Searching films that contain cadmium for a wanted surface energy

Here it is shown how one of 14 films that contain cadmium can be found with a surface energy within 0.02 J/m² of 0.38 J/m². Each calculation is made with PBEsol in Quantum ESPRESSO and covers a single candidate.

The mean nearest-neighbour distance of each candidate is known from earlier calculations and is listed in the following table.

<table>
<tr><th>candidate</th><th>crystal structure</th><th>film</th><th>mean nearest-neighbour distance (Å)</th></tr>
<tr><td>ZnCd2Te3(110)</td><td>Cmc2_1</td><td>4.4 Å</td><td>2.631</td></tr>
<tr><td>CdO(001)</td><td>rock salt</td><td>7.1 Å</td><td>2.342</td></tr>
<tr><td>CdHgS2(11-20)</td><td>P3m1</td><td>8.3 Å</td><td>2.476</td></tr>
<tr><td>CdPbS2(10-10)</td><td>R-3m</td><td>5.8 Å</td><td>2.561</td></tr>
<tr><td>CdSiP2(11-20)</td><td>R3m</td><td>3.9 Å</td><td>2.249</td></tr>
<tr><td>CdZnS2(11-20)</td><td>R3m</td><td>9.9 Å</td><td>2.339</td></tr>
<tr><td>ZnCdO2(11-20)</td><td>R3m</td><td>6.7 Å</td><td>1.956</td></tr>
<tr><td>Cd2PI(11-20)</td><td>R3m</td><td>6.5 Å</td><td>2.544</td></tr>
<tr><td>CdHgTeSe(11-20)</td><td>P3m1</td><td>4.5 Å</td><td>2.609</td></tr>
<tr><td>CdAg2SiTe4(100)</td><td>I-42m</td><td>6.3 Å</td><td>2.607</td></tr>
<tr><td>CdTe(10-10)</td><td>wurtzite</td><td>15.8 Å</td><td>2.782</td></tr>
<tr><td>HgCdTe2(110)</td><td>Pmc2_1</td><td>4.0 Å</td><td>2.757</td></tr>
<tr><td>CdSnO3(0001)</td><td>R-3</td><td>15.0 Å</td><td>2.087</td></tr>
<tr><td>CdPbSeS(11-20)</td><td>R3m</td><td>6.1 Å</td><td>2.600</td></tr>
</table>

From earlier results it is known that, for films that contain cadmium, the surface energy is mostly lower when the mean nearest-neighbour distance is larger. This rule, which is limited to films that contain cadmium, is followed here. The search is started with CdO(001). Its surface energy comes out as 0.68 J/m². This result is too high, so a crystal with a larger mean nearest-neighbour distance is chosen next: HgCdTe2(110), whose mean nearest-neighbour distance is 2.757 Å. It gives 0.18 J/m². A linear estimate from the last two results gives a mean nearest-neighbour distance of about 2.591 Å for the target. Among those left, CdPbSeS(11-20) is nearest with 2.600 Å. It gives 0.38 J/m². A value of 0.38 J/m² is found for CdPbSeS(11-20), which is close enough to 0.38 J/m². The search ends here, after three runs.